At which strain along [0001] under uniaxial stress does the mean nearest-neighbour distance of ZrNbO4 (R-3m) come to 2.1538 Å, within 0.0010 Å? Calculations with PBEsol, run in VASP, are used to find out. The settings open to calculation are limited to -1, 0, +1 and +2 %.

The initial calculation, at +1 %, returns 2.1505 Å. At this stage the result is too low. It is known that stretching a crystal usually moves its atoms apart, so the search moved to +2 %, which gave 2.1559 Å. No available setting reaches 2.1538 Å within the tolerance. The adjacent settings +1 % and +2 % give results on either side of it. Setting +2 % is the closer, with 2.1559 Å, and a linear estimate between the two gives about +1.6 %.